# The biaxial strain in the (001) plane at which GaN (rock salt) reaches the target density

For GaN (rock salt), the density is to be brought to 7.444 g/cm³, within 0.020 g/cm³, by varying the biaxial strain in the (001) plane. Calculations with PBE in Quantum ESPRESSO supply the values. Results can be obtained at -4.5, -3, -1.5 and 0 %, but not at intermediate settings.

At 0 %, the starting point, the result is 7.143 g/cm³. The current result is too low, and stretching a crystal usually lowers its density. This points to -3 % as the next setting. The run there gives 7.352 g/cm³. The last two runs, joined by a straight line, meet the target near -4.3 %. Of the available settings, -4.5 % is closest. It gives 7.445 g/cm³. This meets the tolerance. The search is complete.